This search looks for the shear strain between [11-20] and [1-100] that brings the band gap of SnSe2 (CdI2 type) to 0.89 eV, with a tolerance of 0.01 eV, using r2SCAN+D3(BJ) calculations run in the unnamed code. We were able to run the calculations at 0, +1.5, +3 and +4.5 %, and at no other settings.

The initial setting is 0 %, and it gives 0.92 eV. Since the value from the first run is too high and that run already used the end of the range, every remaining candidate lies on one side. The next candidate, +1.5 %, gives 0.85 eV. The search ends without a setting inside the tolerance. The target of 0.89 eV falls between the results for 0 % and +1.5 %, which are adjacent among the available settings, yet both miss it. 0 % comes closest, with 0.92 eV. Interpolating linearly between the two gives an estimate of about +0.6 %.